# A target formation energy among crystals that contain cadmium

I searched 13 crystals that contain cadmium for a formation energy of −0.34 eV/atom, allowing 0.06 eV/atom either way, calculating one candidate at a time with SevenNet-0 in SevenNet.

For all candidates the mean atomic mass was known beforehand, as listed here.

```
candidate      structure  mean atomic mass (u)
Zn3CdS4             Amm2                  54.6
ZnCd3TeSe3           R3m                  95.9
MgZn2Cd3Se2S4       P3m1                  64.9
ZrHfCd2O6          Fm-3m                  59.1
MgCdGeSnO6            R3                  42.4
Mg2ZnCd3O6            Cm                  45.6
ZnCd4HgS6             Cm                  75.7
CaZnCd2O4             Pm                  49.3
Mg3Zn2CdO6            Cm                  34.3
CdGeP2             I-42d                  61.7
Zn2CdO3             Imm2                  48.5
ZnCd3Te3Se           R3m                 108.0
CdHgTeSe             R3m                 129.9
```

In my earlier results for crystals that contain cadmium, those with a higher mean atomic mass mostly also have a higher formation energy. I used this to guide the choice, but only within crystals that contain cadmium.

The first candidate was ZnCd3Te3Se. Its formation energy came out as −0.52 eV/atom. That is too low, so I moved to a crystal with a higher mean atomic mass: CdHgTeSe, at 129.9 u. It gave −0.36 eV/atom. That matches the target of −0.34 eV/atom within the tolerance, which makes this crystal the one sought. The search took two runs.